To find the biaxial strain in the (100) plane that gives Mg2ZnCdO4 (C2/m) a minimum direct gap of 1.421 eV (within 0.008 eV), I ran a series of LDA calculations in SIESTA. Before these calculations, the structures had been relaxed with a different method, PBEsol. The set of settings is fixed at -2, -1, 0, +1 and +2 %, and runs outside that set are not possible.

I started at 0 %, which gives 1.402 eV. This is too low. One run does not show which direction to move in, so the second run is at -2 %, giving 1.445 eV. A linear estimate based on the last two runs suggests -0.9 %. The closest setting is -1 %, and the calculation there gives 1.426 eV. That counts as a match for the target, and the search is finished after three runs.